The task is to find the pressure that brings the minimum direct gap of Sr2HfSnO6 (P4/mmm) to 3.092 eV, within 0.020 eV. Calculations with TPSS in VASP answer it. We relax the crystal structures with PBE before these calculations. We restrict the search to 0, 1.5, 3 and 4.5 GPa, since the setup allows runs at these settings only.

We start at 0 GPa and get 2.996 eV. At the outermost setting the first run gives a value that is too low. The remaining candidates all lie on one side, and the next run, with 3 GPa, gives 3.200 eV. Drawing a straight line through the last two results, we expect the target at about 1.4 GPa. The closest setting we can use is 1.5 GPa, which gives 3.100 eV. The value is close enough to 3.092 eV, so no further runs follow.